# Screening of crystals of four elements for a target mean nearest-neighbour distance

Which of 12 crystals of four elements has a mean nearest-neighbour distance of 2.5778 Å, within 0.0300 Å, is determined by calculating the mean nearest-neighbour distance for one candidate at a time with vdW-DF-cx in SIESTA 5.4.2.

For every candidate, the mean atomic mass is available in advance, as listed here.

```
candidate           mean atomic mass (u)
InGaZnO4 (R3m)                        45
Zn5TeSeS3 (C222)                      63
SrCd2SbP (P3m1)                       93
MgZnSeS (P3m1)                        50
Na2Hg2CS (P-6m2)                      82
Li2TaCo3O8 (R-3m)                     36
Lu2AlGaO6 (Cm)                        54
TiTaAl3Co (Amm2)                      61
Ti3VSi2Ge2 (Pm)                       49
Cs2AgPdF6 (Fm-3m)                     59
SrHf2PbO6 (P4/mmm)                    75
FeNiPdPt (Pmmm)                      104
```

The choice is guided by earlier results for crystals of four elements, in which a higher mean atomic mass mostly came with a larger mean nearest-neighbour distance.

The first candidate is InGaZnO4, with a calculated mean nearest-neighbour distance of 2.0026 Å.

A higher mean atomic mass is sought because the last value is too low. The candidate SrCd2SbP (93 u) is taken and gives 2.8354 Å.

From a straight line through the two most recent points, a mean atomic mass of about 78 u is expected to meet the target. Among those left, SrHf2PbO6 (75 u) is nearest, and its result is 2.2259 Å.

A linear estimate from the last two results places the target at a mean atomic mass near 85 u. The closest remaining candidate is Na2Hg2CS, at 82 u, which yields 2.6482 Å.

For the target of 2.5778 Å, the mean atomic mass of the wanted crystal is placed between 75 u and 82 u by the results so far and the search rule. No remaining candidate was found in this range. Of the four runs made, the closest result was given by Na2Hg2CS, at 2.6482 Å.